What biaxial strain in the (001) plane brings the isotopically pure lattice thermal conductivity at 300 K of Ga3P2N (I-4m2) to 30.16 W/(m K)? We accept anything within 0.60 W/(m K) and find it with PBEsol calculations in Quantum ESPRESSO. Keep in mind that runs are possible only at -0.75, 0, +0.75 and +1.5 %, and at no other setting.

First we try 0 %. The result is 32.21 W/(m K).

That is too high, and from one run we can't tell which way to go. So we try +1.5 % as well, which gives 26.36 W/(m K).

If we draw a straight line through the last two points, it hits the target near +0.53 %. So we run at +0.75 %, the closest available setting, and get 28.97 W/(m K).

The target lies between the results for 0 % and +0.75 %, which are neighbouring settings, but neither result is within the tolerance. The closest is +0.75 %, with 28.97 W/(m K). A straight line between the two results reaches 30.16 W/(m K) at about +0.47 %.